Target: Young's modulus of 44.8 GPa ± 10.0 GPa among 8 crystals with the zinc-blende structure. Candidates are calculated one by one with PBE in CP2K.

From earlier calculations, the mean nearest-neighbour distance of each candidate is known:

| candidate | mean nearest-neighbour distance (Å) |
|---|---|
| InP | 2.59 |
| InSb | 2.88 |
| BAs | 2.09 |
| HgS | 2.60 |
| InAs | 2.69 |
| ZnS | 2.36 |
| BP | 1.97 |
| BN | 1.57 |

The choice of candidates follows a trend seen earlier for crystals with the zinc-blende structure. Those with a larger mean nearest-neighbour distance mostly have a lower Young's modulus. The first candidate is ZnS. Its Young's modulus comes out as 84.8 GPa. To bring the value down, InP is chosen for its larger mean nearest-neighbour distance (2.59 Å). Result: 79.4 GPa. The result is too high. Moving to a larger mean nearest-neighbour distance, HgS at 2.60 Å gives 42.1 GPa. This crystal meets the target within the tolerance. The search stops here.